How the share of Se replaced by S sets the lattice parameter a of Al2GaInSe6 (Pm)

Suppose we need the lattice parameter a of Al2GaInSe6 (Pm) to be 6.0738 Å, to within 0.0200 Å. At which share of Se replaced by S does that happen? Calculations with PBEsol in GPAW 26.7.0 can tell us. Keep in mind that runs can only be done at the following settings: 0, 16.7, 66.7, 83.3 and 100 %.

At 66.7 %, the first run comes out at 5.8378 Å. This value is below the target, and one point alone does not show the direction to move. A second run at 83.3 % gives 5.8311 Å. The last step went the wrong way, so the next run is on the other side, at 16.7 %. It gives 6.0602 Å. We are now within the tolerance, which ends the search after three runs.